Which of 14 crystals that contain sulfur has a volume per atom of 21.3 Å³, within 0.5 Å³? The volume per atom is calculated with PBEsol in GPAW for one candidate at a time.

Each candidate's mean atomic mass is known beforehand and appears in the table below.

```
candidate   structure  mean atomic mass (u)
Al2S3              R3                 30.03
HgSnS2           P3m1                 95.86
Cr2FeS4        spinel                 41.15
Cs2HfS3        P2_1/m                 90.08
Fe2TeSO8F2         C2                 31.24
Pb3SeS2        I4/mmm                127.45
Zn3Se2S          P3m1                 64.36
Mg2Zn2Te3S         Cm                 74.28
PbSO3          P2_1/m                 57.45
Li6SeS2        I4/mmm                 20.53
Sb4Te3Se2S       C2/m                105.98
Na2Nb3TeS6      P-62m                 53.72
CdPb2SeS2        P3m1                111.65
NaS         CsCl type                 27.52
```

Among crystals that contain sulfur, a higher mean atomic mass has mostly gone with a larger volume per atom in earlier results, and this guides the search. The search starts with Sb4Te3Se2S, which gives 28.1 Å³. That is too high, so a crystal with a lower mean atomic mass comes next: Zn3Se2S, whose mean atomic mass is 64.36 u. It gives 21.3 Å³. The crystal thus meets the target within the tolerance, and the search ended.